Goal: find one of 11 crystals of three elements with a transverse speed of sound of 4.1 km/s, within 0.1 km/s. Candidates are calculated one by one with r2SCAN in GPAW 26.7.0.

The table lists the mean nearest-neighbour distance of each candidate from earlier calculations.

\begin{tabular}{lr}
\hline
candidate & mean nearest-neighbour distance (Å) \\
\hline
Cd2SeS (R3m) & 2.57 \\
Cu2HgI4 (I-42m) & 2.66 \\
MgSiP2 (I-42d) & 2.33 \\
Li2TlPb (Heusler) & 3.03 \\
LiMgAl (half-Heusler) & 2.72 \\
Rb2SnCl6 (Fm-3m) & 2.70 \\
ZnIn2Se4 (P-42m) & 2.51 \\
B2SbAs (P-4m2) & 2.15 \\
TiFeTe (half-Heusler) & 2.53 \\
MgZn3Se4 (P-4m2) & 2.47 \\
Zn3HgTe4 (P3m1) & 2.67 \\
\hline
\end{tabular}

Among crystals of three elements, a larger mean nearest-neighbour distance mostly goes with a lower transverse speed of sound. Earlier results show this, and the search uses it.

The first candidate is Li2TlPb. Its transverse speed of sound comes out as 1.2 km/s.

Below the target, so we move to a smaller mean nearest-neighbour distance. MgZn3Se4 has 2.47 Å and gives 2.3 km/s.

The result is below the target. Next is B2SbAs, whose mean nearest-neighbour distance is smaller, at 2.15 Å. It gives 4.4 km/s.

This is too high. So a crystal with a larger mean nearest-neighbour distance is next: MgSiP2, with 2.33 Å. It gives 4.1 km/s.

This crystal meets the target of 4.1 km/s. The search ends here.